**Setting the volume per atom of InPb4Te5 (I4/mmm) through the strain along [100] under uniaxial stress**

For InPb4Te5 (I4/mmm), the strain along [100] under uniaxial stress is sought at which the volume per atom comes to 33.675 Å³ within 0.020 Å³. The runs use r2SCAN in the unnamed code. Calculations are available only at the following settings: -3, -2, -1 and 0 %.

The run at 0 % comes first and gives 34.086 Å³. Because stretching a crystal usually gives it more volume and the value so far is too high, -1 % is the setting to try next. It gives 33.956 Å³.

The last two runs, joined by a straight line, meet the target at about -3.2 %. The run at -3 %, the nearest available, gives 33.684 Å³. The target of 33.675 Å³ is thus met within the tolerance, and the search stops here.